# Which of the crystals of space group Fdd2 has the wanted mean nearest-neighbour distance

The task: among 14 crystals of space group Fdd2, find a crystal with a mean nearest-neighbour distance of 1.511 Å, within 0.050 Å. VASP with r2SCAN calculates one candidate after another.

The table below lists the mean atomic mass of each candidate, which is already known:

```
candidate,mean atomic mass (u)
ZnPCN,31
HfSiGe,93
Sr3As4,80
TiSiGe,50
TaSiGe,94
Sr3Sb4,107
Ca3P4,35
TaNb2P3,77
Sr3P4,55
In2O3,56
Nb3AsP2,69
P2O5,20
Hf2Al3,88
TiAlSi,34
```

The choice follows a trend from earlier results for crystals of space group Fdd2: those with a higher mean atomic mass mostly have a larger mean nearest-neighbour distance.

A first calculation for Sr3As4 yields 2.772 Å.

This is too high, so the next candidate has a lower mean atomic mass: P2O5, with 20 u. It gives 1.499 Å.

The crystal thus fulfils the condition, and the search ends after two runs.